Mean nearest-neighbour distance of BN (single layer) versus biaxial strain in its plane: search for a target value

Target: a mean nearest-neighbour distance of 1.4557 Å for BN (single layer), within 0.0020 Å. The biaxial strain in its plane is varied, and each run is calculated with Tersoff in LAMMPS 22 Jul 2025. The available settings are limited to -1, 0, +1 and +2 %.

The first run, at 0 %, gives 1.4421 Å. The value so far is too low. Since stretching a crystal usually moves its atoms apart, the next setting is +2 %, which gives 1.4710 Å. Fitting a straight line to the last two runs puts the target near +0.9 %. At +1 %, the nearest available setting, the result is 1.4566 Å. The result meets the target of 1.4557 Å within tolerance, so the search stops here, after three runs.